For K2CdSe2O6 (R-3m), the biaxial strain in the (0001) plane is changed until the density is 3.90 g/cm³, within 0.01 g/cm³. All runs are done with PBE in VASP. Only the values -1, -0.5, 0, +0.5 and +1 % can be sampled in the calculations.

We start at 0 %. The result is 3.92 g/cm³. The value is too high at this point. We moved to +1 %, since stretching a crystal usually lowers its density. The new value is 3.87 g/cm³. From a straight line through the last two points, the target lies at about +0.40 %. The run at +0.5 % gives 3.90 g/cm³. The result is within the tolerance, so the search stops. In total we made three runs.